Which of 8 crystals of space group Pm that contain oxygen has a formation energy of -1.940 eV/atom, within 0.040 eV/atom? The formation energy is calculated for one candidate at a time with MACE-MPA-0+D3(BJ) in MACE 0.3.16. Known values of volume per atom, from earlier calculations, are collected in the table below for all candidates.

| candidate | volume per atom (Å³) |
|---|---|
| Hf2TiPb3O9 | 13.872 |
| ZrHfTiPb3O9 | 13.995 |
| Cs2AsPH4O8 | 15.221 |
| Mg2CdSn5O8 | 17.101 |
| Al3GaO6 | 9.380 |
| Li6AsPO8 | 10.148 |
| Na2C2SN2O | 17.759 |
| Mg2Zn4GaIn3O12 | 12.607 |

Since earlier results for crystals of space group Pm that contain oxygen show a higher formation energy mostly where the volume per atom is larger, the candidates are chosen with this in mind.

A first calculation, for Hf2TiPb3O9, yields a formation energy of -2.693 eV/atom. For Mg2CdSn5O8, chosen for its larger volume per atom of 17.101 Å³ after a result that was too low, the calculation gives -1.676 eV/atom. Too high. Moving to a smaller volume per atom, the next choice is Cs2AsPH4O8 (15.221 Å³), which yields -1.820 eV/atom. Linear estimate from the last two results: a volume per atom of about 13.654 Å³. Nearest among those left is ZrHfTiPb3O9 with 13.995 Å³. Its result is -2.641 eV/atom. In total, four runs were made. The results of those runs and the rule used to choose candidates suggest that the wanted crystal should have a volume per atom from 13.995 Å³ to 15.221 Å³. No candidate left untried lies in that range. The closest result was -1.820 eV/atom, for Cs2AsPH4O8.